**Searching crystals of space group P3m1 for a target maximum zone-centre phonon frequency without LO shift**

Target: maximum zone-centre phonon frequency without LO shift of 273 cm⁻¹ ± 20 cm⁻¹ among 10 crystals of space group P3m1. Candidates are calculated one by one with PBEsol in VASP 6.6.1.

Each candidate's volume per atom is already known from earlier calculations, as listed below.

```
candidate,volume per atom (Å³)
AgPd2Sn2,19.08
MgCdHgSe3,27.78
ZrNb3C2N2,11.03
BaAlSiH,20.50
Sn2PbC3,16.68
MgZnTeSe,27.27
ZnCd3TeSe3,28.17
HgPb2TeS2,30.11
Zn3BeTe4,26.48
MgCd3Se2S2,25.94
```

In earlier results for crystals of space group P3m1, volume per atom and maximum zone-centre phonon frequency without LO shift mostly move in opposite directions: a larger volume per atom goes with a lower maximum zone-centre phonon frequency without LO shift. The next candidate is chosen on that basis.

1. The search starts at Sn2PbC3, which gives a maximum zone-centre phonon frequency without LO shift of 631 cm⁻¹.
2. Too high, so a crystal with a larger volume per atom is next: MgCd3Se2S2 (volume per atom 25.94 Å³). It gives 347 cm⁻¹.
3. From the last two results on a straight line, the target lies at about 28.35 Å³ in volume per atom. The run on ZnCd3TeSe3 (28.17 Å³) gives 218 cm⁻¹.
4. Drawing a straight line through the last two results gives about 27.22 Å³ for the volume per atom. Of those left, MgZnTeSe (27.27 Å³) is nearest: 274 cm⁻¹.

This crystal is the one that was looked for, and the search ends.